### Identifying a crystal among crystals that contain arsenic with a required volume per atom

Among 11 crystals that contain arsenic, a crystal with a volume per atom of 22.87 Å³, within 0.08 Å³, is sought. The candidates are calculated individually with GFN1-xTB in tblite.

For all candidates, the mean atomic mass is available in advance, as follows.

```json
[
  {"candidate": "AlGa3AsP3", "structure": "Cm", "mean atomic mass (u)": 50.50},
  {"candidate": "Al3GaSbAs2P", "structure": "Cm", "mean atomic mass (u)": 56.66},
  {"candidate": "Al5As4P", "structure": "Imm2", "mean atomic mass (u)": 46.56},
  {"candidate": "AlInAsP", "structure": "R3m", "mean atomic mass (u)": 61.92},
  {"candidate": "Al4SbAs2P", "structure": "P-42m", "mean atomic mass (u)": 51.31},
  {"candidate": "Ga2InAsP2", "structure": "Imm2", "mean atomic mass (u)": 65.19},
  {"candidate": "In3AsP2", "structure": "Pmn2_1", "mean atomic mass (u)": 80.22},
  {"candidate": "Ga7As2P5", "structure": "R3m", "mean atomic mass (u)": 56.63},
  {"candidate": "Al2Ga2AsP3", "structure": "Fmm2", "mean atomic mass (u)": 45.16},
  {"candidate": "Al2In3AsP4", "structure": "Cm", "mean atomic mass (u)": 59.72},
  {"candidate": "Al3Ga2As4P", "structure": "I-4m2", "mean atomic mass (u)": 55.11}
]
```

Among crystals that contain arsenic, a higher mean atomic mass has in earlier results mostly gone together with a larger volume per atom. The search makes use of this tendency.

Calculation begins with Al2Ga2AsP3, which gives 22.02 Å³. The value lies below the target. Moving to a higher mean atomic mass, the next choice is AlGa3AsP3 (mean atomic mass: 50.50 u), with the result 22.41 Å³. From the last two results, a straight line indicates a mean atomic mass of roughly 56.80 u. Al3GaSbAs2P, whose mean atomic mass of 56.66 u is nearest among those left, gives 22.89 Å³. This is the crystal that was sought, and the search ends here.